The task is to find the biaxial strain in the (11-20) plane at which the density of TaNbC (P-3m1) reaches 11.022 g/cm³, to within 0.020 g/cm³. Calculations with PBE in the unnamed plane-wave code are used to answer it. Runs are limited to -1.5, -0.75, 0, +0.75 and +1.5 %, and no intermediate settings are available.

At 0 % the result is 11.241 g/cm³. With the current result too high, the search moves to +1.5 %, because stretching a crystal usually lowers its density. The new value is 11.011 g/cm³. This is within tolerance of the target, so the search ends after two runs.